We want the biaxial strain in the (10-10) plane at which IrRu (WC type) has a density of 17.447 g/cm³, within 0.020 g/cm³. To find it, runs are made with PET-OMat-S in UPET. The choice of settings is limited to -1, -0.5, 0, +0.5 and +1 %, and no further values can be calculated.

Starting at 0 %, we obtain 17.226 g/cm³. The current value is too low. It is known that stretching a crystal usually lowers its density, so the appropriate next step is -1 %, for which the value is 17.447 g/cm³. The result falls within the tolerance, so no further runs are needed. In all, two runs were made.